Target: an ionisation energy of 3.74 eV (tolerance 0.20 eV) among 16 films with (010) faces that contain oxygen. I run r2SCAN+D3(BJ)-ATM in the unnamed code on one candidate after another. Table of band gap for the candidates, taken from earlier calculations:

\begin{tabular}{lrrr}
\hline
candidate & crystal structure & film & band gap (eV) \\
\hline
YNbO4(010) & C2/c & 10.9 Å & 3.946 \\
ScIn2Cu3O6(010) & C2/m & 4.9 Å & 0.911 \\
NbVO5(010) & Cm & 3.7 Å & 2.631 \\
HfSiO4(010) & Cmmm & 13.0 Å & 2.157 \\
LaTaO4(010) & P2/c & 17.0 Å & 4.397 \\
Al2SiGeO7(010) & Cm & 11.8 Å & 3.702 \\
Mg3Cd2O5(010) & Immm & 4.4 Å & 2.188 \\
Ga2O3(010) & Pbcn & 10.0 Å & 1.616 \\
In2O3(010) & Pbcn & 5.5 Å & 1.089 \\
Sc2TaNbO8(010) & Cmmm & 10.4 Å & 2.483 \\
TaNO(010) & P2\_1/c & 10.1 Å & 0.916 \\
NbGaO4(010) & P2/c & 11.1 Å & 3.173 \\
Ta2O5(010) & Cmmm & 13.0 Å & 1.416 \\
Na2LiRh3O6(010) & C2/m & 9.4 Å & 0.177 \\
SrCa4O5(010) & C2/m & 6.8 Å & 2.600 \\
TaNbO5(010) & P2\_1/m & 9.6 Å & 2.537 \\
\hline
\end{tabular}

For films with (010) faces that contain oxygen, earlier results suggest that the ionisation energy is mostly higher where the band gap is larger. I pick candidates on that basis.

For TaNbO5(010), the first candidate, the ionisation energy is 6.45 eV.

Too high, so next a crystal with a smaller band gap: ScIn2Cu3O6(010), at 0.911 eV. It gives 4.54 eV.

Linear estimate: a band gap of about 0.230 eV. Among the remaining crystals Na2LiRh3O6(010) comes closest at 0.177 eV. It gives 3.63 eV.

That is the one. I stop here.